The task is to find which of 10 crystals of space group P2_1/m has a band gap of 3.2 eV, within 0.2 eV. We shall calculate the band gap with PBEsol in VASP 6.6.1, taking one candidate after another.

The table below lists the formation energy of each candidate, taken from earlier calculations.

| candidate | formation energy (eV/atom) |
|---|---|
| CsAsH2O4 | −1.447 |
| NiCu2Sn | −0.100 |
| BaCSIN | −0.944 |
| Y2Si2O7 | −3.331 |
| PdPtSi2 | −0.695 |
| Ni6MoSn | −0.163 |
| RuMo3 | 0.228 |
| LaCBrN2 | −1.249 |
| HfGe2N4 | −0.631 |
| RbGeCl3 | −1.352 |

Among crystals of space group P2_1/m, a higher formation energy has mostly gone with a smaller band gap in earlier results, and this helps us decide what to try next. We start with HfGe2N4, whose band gap comes out as 1.8 eV. Since the value is too low, we look for a lower formation energy. RbGeCl3 has −1.352 eV/atom, and its result is 3.5 eV. If we draw a straight line through the last two results, the target falls at a formation energy of roughly −1.225 eV/atom. The closest remaining candidate is LaCBrN2 (−1.249 eV/atom), which gives 3.3 eV. That is close enough to the target of 3.2 eV, so the search ends with this crystal.